Screening crystals that contain aluminium for a target band gap

Which of 14 crystals that contain aluminium reaches a band gap of 1.7 eV, within 0.1 eV? We compute candidates one by one using PBE in VASP 6.6.1. We take structures that were relaxed beforehand with LDA, not with the method of these calculations. For guidance we list the known mean atomic mass of each candidate:

```json
[
  {"candidate": "InAlSb2", "structure": "Ima2", "mean atomic mass (u)": 96},
  {"candidate": "ScAlN2", "structure": "Pmmn", "mean atomic mass (u)": 25},
  {"candidate": "Al3CoAu", "structure": "P3m1", "mean atomic mass (u)": 67},
  {"candidate": "InAlSb2", "structure": "F-43m", "mean atomic mass (u)": 96},
  {"candidate": "AlIr", "structure": "R-3m", "mean atomic mass (u)": 110},
  {"candidate": "Sc2AlInN4", "structure": "Pmm2", "mean atomic mass (u)": 36},
  {"candidate": "TiTaAl4", "structure": "Amm2", "mean atomic mass (u)": 56},
  {"candidate": "GaAlSb2", "structure": "R3m", "mean atomic mass (u)": 85},
  {"candidate": "AlGaO3", "structure": "R3c", "mean atomic mass (u)": 29},
  {"candidate": "Al2CO", "structure": "P-6m2", "mean atomic mass (u)": 20},
  {"candidate": "ScAlInN3", "structure": "C2/m", "mean atomic mass (u)": 38},
  {"candidate": "InAlSb2", "structure": "P-4m2", "mean atomic mass (u)": 96},
  {"candidate": "NaAlSeS", "structure": "R3m", "mean atomic mass (u)": 40},
  {"candidate": "YScAlN3", "structure": "P3m1", "mean atomic mass (u)": 34}
]
```

For crystals that contain aluminium, earlier results link a higher mean atomic mass to a smaller band gap in most cases. That guides which candidate comes next.

The calculation for AlIr, our first pick, gives 0.0 eV.

Below target, so a lower mean atomic mass is next: Al3CoAu (67 u) gives 0.0 eV.

The result lies below the target. Next is Al2CO, whose mean atomic mass is lower (20 u), and it yields 2.0 eV.

The result lies above the target. Next is AlGaO3, whose mean atomic mass is higher (29 u), and it yields 4.2 eV.

This does not fit the rule of thumb: AlGaO3 lands further from the target. Other things besides the mean atomic mass matter, so we keep searching. We need a lower value and turn to TiTaAl4, with a higher mean atomic mass of 56 u. It returns 0.0 eV.

From the last two results, a straight line places the target at a mean atomic mass of about 45 u. NaAlSeS, with 40 u, lies closest and yields 1.8 eV.

This crystal fits 1.7 eV, so the search closes after six runs.